## Finding the strain along [001] under uniaxial stress that gives ZrMo2O8 (C2/m) a chosen transverse strain

At what strain along [001] under uniaxial stress does the transverse strain of ZrMo2O8 (C2/m) reach 0.08 %, within 0.02 %? Calculations with PET-MAD-S 1.6+D3(BJ) in UPET answer this. Only a limited set of settings is available. It consists of -1.6, -0.8, +0.8 and +1.6 %.

The search begins at +0.8 %, with a result of -0.09 %.

We know that a crystal that is stretched in one direction usually shrinks across it. The current value is too low. This points to -0.8 % as the next setting. The result is 0.08 %. That is close enough to 0.08 %. The search stops after two runs.